# Finding the pressure that gives InAlN2 (P3m1) a wanted minimum direct gap

Here we search for the pressure that gives InAlN2 (P3m1) a minimum direct gap of 0.990 eV, within 0.005 eV, using PBE in GPAW 26.7.0. Keep in mind that runs can be done at 0, 1.5, 3, 4.5 and 6 GPa and nowhere in between.

The search begins at 0 GPa, which gives 0.890 eV. The first result, taken at an end of the range, was too low. That leaves settings on one side only, so we go on with 1.5 GPa, which yields 0.917 eV. Draw a straight line through the last two results: it hits the target near 5.6 GPa. The nearest setting we can use is 6 GPa, and it gives 0.991 eV. The search is done: 6 GPa gives 0.991 eV, close enough to 0.990 eV. It took three runs.